A longitudinal speed of sound of 6.43 km/s, within 0.10 km/s, is looked for among 11 crystals of space group F222. Candidates are calculated singly with PET-OMat-S in UPET. Values of volume per atom, known for each candidate from previous calculations, are summarised in the following table.

```
candidate	volume per atom (Å³)
LaFePdGe2	19.061
TiWSi4	13.869
NbMoSi2Ge2	15.100
HfTiSi4	15.269
TiVGe4	15.522
TiTaSi4	14.448
ZnCdP4	21.028
Mg2ZnCd2Ni	18.372
VMoSi2Ge2	14.223
HfSiGe	17.087
ZnCdAs4	24.455
```

Previous calculations on crystals of space group F222 mostly show a lower longitudinal speed of sound for those with a larger volume per atom. The search was guided accordingly.

The first candidate is TiTaSi4, for which 6.94 km/s is obtained.

Too high a value is found, so the search moves to a larger volume per atom. For TiVGe4, with 15.522 Å³, 5.82 km/s is obtained.

The linear estimate from the last two results is a volume per atom of about 14.937 Å³. The remaining candidate nearest to that is NbMoSi2Ge2, at 15.100 Å³, and it gave 6.58 km/s.

The value lies above the target, and a candidate with a larger volume per atom is taken: HfTiSi4 (15.269 Å³), which gives 6.45 km/s.

This crystal is therefore the one that was sought, and the search ends after four runs.